Ag2AuSn3 (Fmm2): which strain along [100] under uniaxial stress gives a mean nearest-neighbour distance of 2.818 Å, to within 0.001 Å? Calculations with PBEsol in Quantum ESPRESSO should answer this. Calculations are limited to the settings -3, -2, -1 and 0 %.

Starting at 0 % gives 2.831 Å.

The result is too high, and stretching a crystal usually moves its atoms apart. Moved to −2 % accordingly, which gives 2.818 Å. This is close enough to 2.818 Å, so the search ends here, after two runs.